The biaxial strain in the (001) plane is varied until the minimum direct gap of SrTiO3 (cubic perovskite) equals 2.173 eV to within 0.006 eV. Each run is a calculation with PBE in CP2K. The set of admissible settings is restricted to 0, +1, +2 and +3 %.

An initial calculation at +3 % yields 2.047 eV. At the extreme setting used first, the computed value is too low. The remaining settings lie on a single side, and +1 % is taken next. It gives 2.129 eV. A linear estimate based on the last two results places the target near -0.1 %. The run is made at the closest available setting, 0 %, and yields 2.172 eV. This value agrees with the target of 2.173 eV within the tolerance, so no further run is required.